Calculations with PBE in SIESTA are used to determine the share of N replaced by C at which the maximum gap near the Fermi level of Mg4TiN4 (P-43m) equals 2.321 eV, within 0.060 eV. It is assumed that runs are possible at 0, 6.25, 12.5 and 25 % and at no other settings.

At 6.25 %, the calculation yields 1.578 eV. A value below the target is obtained, and a second point is needed to see the trend. At 0 %, the result is 2.283 eV. Since this lies within the tolerance, no further run is needed.